Finding the biaxial strain in the (001) plane at which CoNiSiGe (Pmn2_1) reaches a target density

Using PET-OMat-S in UPET 0.3.1, I look for the biaxial strain in the (001) plane at which CoNiSiGe (Pmn2_1) reaches a density of 7.23 g/cm³, within 0.01 g/cm³. The settings I can compute are limited to -3.6, -2.4, -1.2 and 0 %.

The first run, at 0 %, gives 7.15 g/cm³. The value so far is too low. Since stretching a crystal usually lowers its density, I moved to -2.4 %, which gives 7.30 g/cm³. Fitting a straight line to the last two runs, I expect the target near -1.3 %. The run at -1.2 %, the nearest option, gives 7.23 g/cm³. It matches the target of 7.23 g/cm³ within the tolerance. Search complete.

For reference, I give the full list of runs in the order in which they were carried out.

<table>
<tr><th>strain (%)</th><th>density (g/cm³)</th></tr>
<tr><td>0</td><td>7.15</td></tr>
<tr><td>-2.4</td><td>7.30</td></tr>
<tr><td>-1.2</td><td>7.23</td></tr>
</table>